## Control of minimum direct gap in MgTe2 (Pa-3) by biaxial strain in the (111) plane

We determine, with PBEsol calculations in VASP 6.6.1, the biaxial strain in the (111) plane that brings the minimum direct gap of MgTe2 (Pa-3) to 0.97 eV within 0.01 eV. The available settings are limited to -1.5, 0, +1.5 and +3 %.

At 0 %, the first run yields 1.01 eV.
The result is too high. With only one point the direction is unknown, so the next run is at +1.5 %, giving 1.05 eV.
The last two runs, joined by a straight line, point to about −1.5 %. At −1.5 %, the nearest available setting, the result is 0.97 eV.
The result lies within the tolerance, so the search stops here.